For Si2Ge (C2/m), the aim is a volume per atom of 20.99 Å³, within 0.02 Å³, by adjusting the strain along [100] under uniaxial stress. Each run is calculated with PBEsol in GPAW. Calculations are available only at 0, +1.2, +2.4 and +3.6 %.

The search starts at +1.2 %, which gives 21.15 Å³. Since stretching a crystal usually gives it more volume and the present value is too high, 0 % is the natural next setting. It yields 20.99 Å³. With this value inside the tolerance, no further runs are needed.